**A wanted effective electron mass among crystals of four elements: work so far**

Among 9 crystals of four elements, I am looking for one with an effective electron mass of 0.55 mₑ, within 0.02 mₑ. I calculate the effective electron mass one candidate at a time with WC in SIESTA.

Here are the known values of the band gap for the candidates, taken from earlier calculations.

```
candidate	structure	band gap (eV)
Al3GaAg4O8	R-3m	1.237
Sr2LaTaO6	Pmm2	2.410
MgCd2HgTe4	Cm	0.757
Sc2AlInO6	R3	3.603
ZrHfGe2O8	Pm	2.995
WSiSn2O8	R3m	1.497
ScGaCu2O4	P-3m1	1.014
Mg2Ag2CS	P4mm	0.338
SrCaZr2O6	Cmmm	3.171
```

Among crystals of four elements, earlier results show that a larger band gap mostly goes with a larger effective electron mass. I let this guide which candidate to try.

The first calculation, for ScGaCu2O4, gives 0.46 mₑ. The value is below the target. I therefore chose WSiSn2O8, with its larger band gap of 1.497 eV, and got 0.56 mₑ. This is the crystal I was looking for, so the search ends after two runs.